Among 11 crystals of space group Cm, the aim is to find a crystal with a volume per atom of 7.2 Å³, within 0.6 Å³. Each candidate is calculated in turn, using PBEsol in the unnamed plane-wave code. The following table lists the known mean atomic mass of each candidate.

```
candidate	mean atomic mass (u)
CdCu5O6	44
YGa2BN4	37
Ga3InP4	56
B6PN5	14
AlBSbAs	59
Al5Ga6InSb9As3	83
Ta3NbO10	57
Hf2CoNi2PtSi4	84
NbW4Si7Ge3	83
MgCdSe2	74
NaYSeS	56
```

Among crystals of space group Cm, earlier results show that those with a higher mean atomic mass mostly have a larger volume per atom. This guides the choice of the next candidate.

1. The first calculation, for MgCdSe2, yields 27.1 Å³.
2. Since the result lies above the target, a crystal with a lower mean atomic mass is taken next: B6PN5, at 14 u, which gives 6.8 Å³.

This crystal satisfies the target within the tolerance, which ends the search after two runs.